Screening crystals that contain boron by Young's modulus

The aim is to find, among 15 crystals that contain boron, a crystal whose Young's modulus is 40.9 GPa within 6.0 GPa. We calculate one candidate after another, using SevenNet-0 in SevenNet. The table below gives the volume per atom for each candidate, as obtained in earlier calculations.

| candidate | volume per atom (Å³) |
|---|---|
| InBP2 (P-4m2) | 17.648 |
| B2AsP (P-4m2) | 12.835 |
| In2BAs2P (I-4m2) | 22.077 |
| GaBP2 (R3m) | 15.630 |
| Mn3CoB4 (Pm) | 8.120 |
| MgTiB2O6 (R-3) | 9.390 |
| BSbO4 (P3_121) | 12.206 |
| Al2In2BP5 (Cm) | 20.518 |
| Ti6GaBSb (P-6) | 16.086 |
| LaCeB4C4 (P4/m) | 11.246 |
| Ba3Mg2HgB3O9F3 (R3) | 14.700 |
| GaB3Sb2As2 (P3m1) | 18.046 |
| GaB3P4 (P-43m) | 13.536 |
| Ta8Nb2B5 (C2/m) | 14.968 |
| YZrB4 (Immm) | 11.081 |

Previous results for crystals that contain boron point to a simple trend, in which those with a larger volume per atom mostly have a lower Young's modulus. The choice of candidates follows this trend.

1. Ta8Nb2B5 goes first, with a Young's modulus of 90.5 GPa.
2. The value is too high. InBP2 has a larger volume per atom, namely 17.648 Å³, so it comes next, giving 42.5 GPa.

This is the crystal we were looking for, and the search ends here.